### Finding the pressure that gives AuCl3 (P2_1/c) a chosen minimum direct gap

At which pressure does the minimum direct gap of AuCl3 (P2_1/c) reach 2.70 eV, within 0.01 eV? Calculations with G0W0@PBEsol in VASP 6.6.1 answer this. All structures had first been relaxed, using r2SCAN+D3(BJ). Calculations are available only at 0, 0.5, 1, 1.5 and 2 GPa.

Starting at 0 GPa, the value is 2.93 eV. At the first setting, which lies at one end of those available, the value is too high. It follows that the next candidate is 0.5 GPa. This run gives 2.85 eV.

A straight line through the last two runs reaches the target at about 1.44 GPa. The nearest available setting, 1.5 GPa, gives 2.72 eV. The target is still further on, so 2 GPa comes next. It gives 2.70 eV. That lies close enough to the target of 2.70 eV, and the search stops here.